Finding a given minimum direct gap among crystals of four elements

To find which of 12 crystals of four elements comes within 0.10 eV of a minimum direct gap of 2.93 eV, I ran PBEsol in Quantum ESPRESSO for one candidate at a time. The geometries come from a prior relaxation with PBE.

The table gives the known mean atomic mass of each candidate.

| candidate | structure | mean atomic mass (u) |
|---|---|---|
| MgHgTeSe | Pmm2 | 108 |
| YAl2BiO6 | R32 | 45 |
| ZrHfTi2S8 | Amm2 | 52 |
| Ga3In4BN8 | Pm | 49 |
| YScAl2O6 | P-3m1 | 28 |
| Ca2ZrTiO6 | P4mm | 32 |
| Li2TaNbO6 | C2 | 38 |
| LaNbPb2O6 | Amm2 | 74 |
| BeCdTeSe | P3m1 | 82 |
| Ba2ZrPbO6 | P4/mmm | 67 |
| YScInN3 | P-3m1 | 48 |
| Sr2AlSbO6 | Fm-3m | 42 |

Earlier results for crystals of four elements show that those with a higher mean atomic mass mostly have a smaller minimum direct gap. I used this to choose the candidates.

1. The first candidate is YScAl2O6, with a minimum direct gap of 4.03 eV.
2. The result is above the target, so I took YAl2BiO6, with a higher mean atomic mass of 45 u. It gives 2.59 eV.
3. The linear estimate from the last two results is a mean atomic mass of about 41 u. The closest remaining candidate is Sr2AlSbO6, at 42 u, giving 1.80 eV.
4. Contrary to expectation from mean atomic mass, the result for Sr2AlSbO6 lies further from the target. The search continues with another candidate. Since the value is too low, the next choice is Ca2ZrTiO6, whose mean atomic mass is lower at 32 u. The result is 3.02 eV.

That meets the target of 2.93 eV, and the search stops after four runs.